The aim of this experiment is to find the biaxial strain in the (10-10) plane at which LiAsF6 (R-3) has a band gap of 7.37 eV, with a tolerance of 0.01 eV. The runs use HSE06@PBE in GPAW 26.7.0. The structures used here had been relaxed beforehand with a different method, PBE. Within this protocol, a run can be made at each of 0, +1, +2 and +3 %, and at no setting outside this list.

At 0 %, the starting point, the calculation gives 7.44 eV.

The value obtained at the extreme setting used first is too high. This leaves only the settings on one side to be examined, beginning with +1 %, for which the calculation gives 7.40 eV.

The last two runs, joined by a straight line, point to roughly +1.8 %. The closest setting that can be used is +2 %, and it yields 7.37 eV.

The deviation from the target is now within the tolerance. The search therefore ends after three runs.